The goal is the strain along [100] under uniaxial stress that brings the volume per atom of Al2SbP (P-4m2) to 25.30 Å³, with a tolerance of 0.03 Å³. The runs use rev-vdW-DF2 in CP2K 2026.2. The available runs cover -2.4, -1.2, 0, +1.2 and +2.4 % and no other settings.

A first run at −1.2 % returns 24.97 Å³.
The current result is too low, and stretching a crystal usually gives it more volume. The next run therefore uses 0 % and yields 25.14 Å³.
A straight line through the last two runs reaches the target at about +1.1 %. The nearest available setting is +1.2 %, which gives 25.29 Å³.
This value falls within the tolerance, and the search concludes.

The table below lists all runs described above in the order in which they were made.

| strain (%) | volume per atom (Å³) |
|---|---|
| −1.2 | 24.97 |
| 0 | 25.14 |
| 1.2 | 25.29 |